**Finding a set band gap among crystals of space group Cm**

Task: among 10 crystals of space group Cm, find one with a band gap of 0.380 eV, within 0.050 eV. Method: PBE. Program: PySCF 2.15.1. One candidate per run. Before these calculations, the structures had been relaxed with PBEsol.

The mean atomic mass is already known for each candidate:

```
candidate	mean atomic mass (u)
CsK3Se6	72
In4AsP3	78
SnSeS	77
CsK3SeS5	49
CdSnPbTe2Se	129
Cd3HgTe4	131
Al3InAs4	62
NbAsP	66
Cd2Sn2Pb2TeSe5	117
Ge2Bi2Te5	133
```

The choice uses a trend seen before in crystals of space group Cm. Crystals of this kind with a higher mean atomic mass mostly have a smaller band gap. Start with Al3InAs4. The run gives 1.265 eV. The last result is too high, so the search moves to a higher mean atomic mass. Cd2Sn2Pb2TeSe5 (117 u) gives 0.000 eV. Below the target. Next candidate: SnSeS, with a lower mean atomic mass of 77 u. Result: 0.451 eV. A straight line through the last two results puts the target at a mean atomic mass of about 83 u. Of the candidates left, In4AsP3 comes nearest with 78 u, and it gives 0.346 eV. It meets the target of 0.380 eV within the tolerance. The search stops after four runs.